Among 11 films that contain tantalum, which one has a density of states near the Fermi level of 0.623 states/eV per atom (within 0.030 states/eV per atom)? We compute candidates singly with PBEsol in GPAW.

Earlier calculations give the mean nearest-neighbour distance of each candidate, as the following table lists.

```
candidate         crystal structure                     film  mean nearest-neighbour distance (Å)
Ta2NbSi3Ge3(001)                 C2                   13.3 Å                                2.561
Zr2TaGe2(100)                P4/mbm                    6.9 Å                                2.677
Ta2NbGe6(001)                  C222                    6.8 Å                                2.647
TaVP2(100)                     Imm2                    9.6 Å                                2.369
Ta3Si2Ge4(001)                 C222                    6.7 Å                                2.630
HfTa3Nb2(010)                     –  14 Å, Hf at the surface                                2.798
TaW3(110)                     Fm-3m                    4.5 Å                                2.608
TaW2Mo2(100)                   C2/m                   12.9 Å                                2.647
TaWSi4(010)                    Cmmm                    8.0 Å                                2.535
TiTaMo2(010)                      –   9 Å, Ta at the surface                                2.644
TaNbSe8(100)                   P422                   11.8 Å                                2.583
```

We let earlier results guide the choice: for films that contain tantalum, the density of states near the Fermi level is mostly higher where the mean nearest-neighbour distance is larger.

TaNbSe8(100) comes first. Its density of states near the Fermi level is 0.424 states/eV per atom. The result falls short of the target. Next comes Zr2TaGe2(100), whose mean nearest-neighbour distance is larger at 2.677 Å, and it yields 1.050 states/eV per atom. A linear estimate from the last two results suggests a mean nearest-neighbour distance of roughly 2.613 Å. The closest remaining candidate is TaW3(110) (2.608 Å), which yields 0.888 states/eV per atom. The search uses three runs in total. Its results and its guiding rule narrow the mean nearest-neighbour distance down to the range between 2.583 Å and 2.608 Å. The list of untried candidates contains nothing in that range, so we end the search with TaNbSe8(100) as the closest case, at 0.424 states/eV per atom.